To determine which of 15 sheets that contain sulfur has a minimum direct gap of 1.909 eV (tolerance 0.040 eV), successive r2SCAN+rVV10 calculations were performed in VASP, one candidate at a time. The table below gives the mean nearest-neighbour distance of every candidate as known from previous calculations.

| candidate | form | mean nearest-neighbour distance (Å) |
|---|---|---|
| HfSeS | 2 layers | 2.58 |
| Sn2SeS3 | 3 layers | 2.59 |
| SiSeS | single layer | 2.37 |
| SnPS3 | 2 layers | 2.20 |
| WSeS | 2 layers | 2.45 |
| Sb4Se3S3 | 2 layers | 2.65 |
| WMoSeS3 | single layer | 2.42 |
| WTeS | single layer | 2.53 |
| Bi2Se2S | single layer | 2.87 |
| ScGe2SbS5 | single layer | 2.63 |
| Mo2Te3S | 2 layers | 2.56 |
| WS2 | 5 layers | 2.41 |
| ScBiTe2S | single layer | 2.89 |
| MoTeS | single layer | 2.52 |
| Mo2TeS3 | single layer | 2.45 |

Earlier data for sheets that contain sulfur suggest that the mean nearest-neighbour distance and the minimum direct gap vary in opposite directions: where the mean nearest-neighbour distance is larger, the minimum direct gap is mostly smaller. The choice of candidates followed this pattern.

We began with Sn2SeS3, for which the minimum direct gap was calculated to be 1.267 eV. The result lies below the target. The next candidate, WS2, has a smaller mean nearest-neighbour distance (2.41 Å) and gave 1.902 eV. The search therefore converged on WS2, which gave 1.902 eV, after two runs.